The search covers 9 films with (11-20) faces that contain carbon. For each candidate, Quantum ESPRESSO calculates the electron affinity with PBE. The target is 2.36 eV, with a tolerance of 0.09 eV. For each candidate, the band gap is already known from earlier calculations. The table shows these values.

| candidate | crystal structure | film | band gap (eV) |
|---|---|---|---|
| SiGeC(11-20) | P3m1 | 10.0 Å | 0.20 |
| Sc2SeC(11-20) | R3m | 11.4 Å | 1.07 |
| HfTiSi2C4(11-20) | P3m1 | 6.5 Å | 0.78 |
| Cs2PdC2(11-20) | P-3m1 | 8.6 Å | 0.81 |
| ZrSiC2(11-20) | P6_3mc | 8.3 Å | 0.98 |
| SiC3(11-20) | R3m | 5.7 Å | 0.50 |
| TiSiC2(11-20) | P6_3mc | 6.4 Å | 0.71 |
| Al2TeC(11-20) | – | 7 Å, Te at the surface | 0.82 |
| Si3SnC4(11-20) | R3m | 6.4 Å | 0.51 |

The choice of candidates is guided by earlier results for films with (11-20) faces that contain carbon. In these, the electron affinity is mostly smaller when the band gap is larger.

Candidate one is ZrSiC2(11-20). It yields 2.73 eV.

Since the value is too high, the next crystal needs a larger band gap. Sc2SeC(11-20) has a band gap of 1.07 eV. Its calculated value is 2.42 eV.

The target of 2.36 eV is met by this crystal. The search stops after two runs.